Using r2SCAN in VASP, we searched for the biaxial strain in the (001) plane at which Mg4HfTiO8 (P222_1) has a density of 4.72 g/cm³, within 0.01 g/cm³. Only 0, +0.8, +1.6 and +2.4 % are available as settings for the runs.

The first run, at 0 %, gives 4.81 g/cm³. The current result is too high. Because stretching a crystal usually lowers its density, the search moved to +1.6 %, which gave 4.74 g/cm³. A straight line through the last two runs points to about +2.06 %. The run at +2.4 %, the nearest setting, gives 4.71 g/cm³. The search stops here, since the result matches 4.72 g/cm³ within the tolerance.